At which biaxial strain in the (0001) plane does the density of W2Mo2TeSe7 (P3m1) reach 8.313 g/cm³, within 0.020 g/cm³? This is answered with PBE+D3(BJ) calculations in VASP 6.6.1. Runs are available only at 0, +1, +2 and +3 %.

At +3 % the result is 8.053 g/cm³. The result so far is too low, and stretching a crystal usually lowers its density. This points to +2 %, which gives 8.180 g/cm³.

By a linear estimate the target lies at about +1.0 %. The next run is at the nearest available setting, +1 %: 8.311 g/cm³. The result lies within tolerance. Total: three runs.